# Finding a crystal with a set lattice parameter a among crystals with the rutile structure

Among 8 crystals with the rutile structure, we look for one with a lattice parameter a of 5.43 Å within 0.03 Å. SevenNet-l3i5 calculations in SevenNet handle one candidate after the other.

Below, we list the mean atomic mass that is already known for each candidate.

```
candidate  mean atomic mass (u)
HfO2                       70.2
SbO2                       51.3
SnF2                       52.2
NbS2                       52.3
TaO2                       71.0
TiO2                       26.6
ZrO2                       41.1
OsSe2                     116.1
```

Among crystals with the rutile structure, a higher mean atomic mass mostly goes with a larger lattice parameter a, according to earlier results. The search uses this to pick candidates.

For SnF2, the first candidate, the calculation yields 5.55 Å. That is too high, so the next candidate has a lower mean atomic mass: ZrO2, at 41.1 u. It gives 4.93 Å. From a straight line through the last two points, the target lies at a mean atomic mass near 50.1 u. The nearest remaining crystal, SbO2 at 51.3 u, returns 4.97 Å. After three runs, the search stops with no crystal found. The results and the search rule place the mean atomic mass of the wanted crystal between 51.3 u and 52.2 u. No untried candidate lies in this interval. The nearest value comes from SnF2, with 5.55 Å.